A computational search of films with (001) faces for a specified electron affinity

Using PBE in Quantum ESPRESSO, we calculate the electron affinity of 11 films with (001) faces in sequence until one reaches 2.1 eV within 0.2 eV. The structures used here were obtained from an earlier relaxation with PBEsol.

For each candidate, the band gap is known from earlier calculations and is listed below.

\begin{tabular}{lrrr}
\hline
candidate & crystal structure & film & band gap (eV) \\
\hline
SiGeO4(001) & P-42\_1m & 5.6 Å & 2.9 \\
TaAlO4(001) & C2/m & 12.3 Å & 3.9 \\
Sn3S2O4(001) & – & 8 Å, S at the surface & 0.9 \\
MgO(001) & – & 8 Å, Mg at the surface & 3.6 \\
LiCl(001) & rock salt & 7.7 Å & 5.8 \\
In3Tl2I5(001) & – & 12 Å, Tl at the surface & 1.5 \\
SnO2(001) & – & 8 Å, O at the surface & 0.8 \\
ZrO2(001) & rutile & 8.1 Å & 3.0 \\
SrH2(001) & – & 14 Å, H at the surface & 3.0 \\
HfGeO4(001) & P2/c & 9.9 Å & 2.6 \\
CdS(001) & rock salt & 10.8 Å & 0.4 \\
\hline
\end{tabular}

For films with (001) faces, a smaller electron affinity has mostly been found together with a larger band gap, and the selection relies on this. We start with LiCl(001), which gives 1.2 eV. Since the value lies below the target, we choose MgO(001), a crystal with a smaller band gap (3.6 eV). It returns 1.6 eV. Linear estimation gives a band gap of about 0.9 eV for the target. Among the candidates left, Sn3S2O4(001) lies nearest at 0.9 eV, and its result is 5.7 eV. This is too high, so a crystal with a larger band gap follows: ZrO2(001), with 3.0 eV. It gives 2.1 eV. This crystal meets the target of 2.1 eV within the tolerance, so the search stops here.